Worked example: the biaxial strain in its plane at which Si2AsP (single layer) reaches a given band gap

We wish to know the biaxial strain in its plane at which the band gap of Si2AsP (single layer) comes to 1.788 eV, give or take 0.020 eV. Calculations with revTPSS, carried out in VASP, will settle the question. All geometries were taken from earlier relaxations with PBE. We are restricted to the settings 0, +1, +2 and +4 %, since runs are possible at these and at no others.

The opening run is made at 0 %, and it returns 1.839 eV.

The opening run, at an extreme setting, gave too high a value. That leaves settings on a single side. Next is +1 %, with a result of 1.782 eV.

This lies within the tolerance, so we are finished after two runs.